**Setting the volume per atom of ZrHfTiGeO8 (I-4) by variation of biaxial strain in the (001) plane**

The aim was to find the biaxial strain in the (001) plane at which the volume per atom of ZrHfTiGeO8 (I-4) reached 10.625 Å³, within 0.020 Å³. This was determined by calculations with PBEsol in VASP. Runs were possible only at the following settings: 0, +0.8, +1.6 and +2.4 %.

The initial setting was 0 %, for which 10.416 Å³ was obtained. The current value was too low, and because stretching a crystal usually gives it more volume, the search turned to the side this implied. At +0.8 % the result was 10.519 Å³.

A linear estimate put the target at approximately +1.62 %. The closest setting that could be used was +1.6 %, where the result was 10.624 Å³. This met the target of 10.625 Å³ within the tolerance, and no further runs were made.